At which share of Mo replaced by W does the electron affinity of MoS2 (single layer) reach 4.00 eV, within 0.02 eV? Calculations with PBEsol in VASP answer this. The available settings are 0, 25, 50, 75 and 100 %. No others can be used.

We start at 0 %. The result is 4.12 eV.

The search started from an extreme setting. That run gave a value that was too high. All remaining settings therefore lie on one side. The next choice was 25 %, which gave 4.08 eV.

Drawing a straight line through the last two results gives about 75 %. The run at 75 %, the nearest setting, yields 3.91 eV.

The last two runs define a straight line. It meets the target near 49 %. The nearest setting we can use is 50 %, which gives 4.01 eV.

The value falls within the tolerance. The search took four runs in all.